Finding a given elastic constant C44 among crystals of space group R3m that contain phosphorus

Which of 10 crystals of space group R3m that contain phosphorus has an elastic constant C44 of 33.32 GPa, within 1.00 GPa? The elastic constant C44 is calculated with PBE+D3(BJ) in CP2K 2026.2, one candidate at a time. We start from earlier calculations of the mean nearest-neighbour distance. The table gives it for every candidate.

| candidate | mean nearest-neighbour distance (Å) |
|---|---|
| Al2GaInP4 | 2.3771 |
| AlInP2 | 2.4046 |
| GaInAsP | 2.4840 |
| CdSnAsP | 2.5486 |
| Al2AsP | 2.3869 |
| Al5As3P2 | 2.4001 |
| Al4AsP3 | 2.3712 |
| GaAlP2 | 2.3597 |
| CdSnSbP | 2.6049 |
| CdSnBiP | 2.6340 |

Earlier results for crystals of space group R3m that contain phosphorus show that a larger mean nearest-neighbour distance mostly goes with a lower elastic constant C44. This guides the choice among these candidates.

1. First comes GaAlP2. The calculated elastic constant C44 is 44.78 GPa.
2. Above target. We move to a larger mean nearest-neighbour distance and calculate AlInP2, at 2.4046 Å. This gives 33.36 GPa.

Its result meets the target of 33.32 GPa. This crystal is the answer.